The task is to find, among 12 crystals of three elements, one whose band gap equals 1.470 eV within 0.090 eV. Each candidate is calculated in turn with CP2K at the PBE level. Structural relaxation was carried out in advance with r2SCAN.

Known values of the mean atomic mass are given for all candidates in the following table.

```
candidate  structure  mean atomic mass (u)
Pt2SiSn       Pmn2_1                134.24
Cs2TiCl6       Fm-3m                 58.49
SrSn6N8         Imm2                 60.80
MgZnO2          Pmm2                 30.42
TaNb5N6        P-62m                 60.79
AgNbO3           R-3                 49.75
Hf3Al3C5    P6_3/mmc                 61.50
Mg3Zn5Te8         Pm                 88.79
Ga5In3N8        P3m1                 50.32
SrPd2As2      I4/mmm                 90.06
Si3Sn9O16       C222                 50.31
CdSnO3          C2/m                 55.82
```

Earlier results for crystals of three elements show that a higher mean atomic mass mostly goes with a smaller band gap. This is used to guide the choice of candidates.

For Cs2TiCl6, the first candidate, a band gap of 2.253 eV is calculated. Since the result is too high, a higher mean atomic mass is required. The candidate Mg3Zn5Te8 (88.79 u) gives 1.475 eV. This is the crystal that was sought, and the search ends after two runs.